Which of 12 crystals of four elements has a minimum direct gap of 3.98 eV, to within 0.10 eV? We calculate the minimum direct gap one candidate at a time with MS0 in VASP. All calculations start from structures relaxed with HSE06.

Each candidate's mean atomic mass is available in advance, as listed below.

```
candidate   structure  mean atomic mass (u)
Mg2CdSeS2      Cmc2_1                    51
ScHfTaO6       P4_2nm                    56
Cs2NiBrCl5       I4mm                    65
ZnGaAsS           R3m                    61
InAg2BS4          I-4                    59
BeAg2SnS4         I-4                    59
Li8SiSnO8        Amm2                    18
K2Ge2Pb2O7        P-3                    58
Zn2GaAgSe4      I-42m                    78
Ga4CdSb4S         R3m                    91
Li8ZrSnO8        Amm2                    22
AlCdAgTe3          Cm                   105
```

Among crystals of four elements, a higher mean atomic mass has in earlier results mostly gone with a smaller minimum direct gap, and we use this to pick the next candidate.

First we calculate AlCdAgTe3 and obtain 0.79 eV.

The result is below the target. Next is Mg2CdSeS2, with a lower mean atomic mass of 51 u, which gives 3.10 eV.

From the last two results, a linear estimate suggests a mean atomic mass of about 30 u. We take Li8ZrSnO8, the nearest remaining crystal at 22 u, and get 3.86 eV.

This is too low, so we go to a crystal with a lower mean atomic mass: Li8SiSnO8, whose mean atomic mass is 18 u. It gives 3.99 eV.

This crystal is the one we were looking for.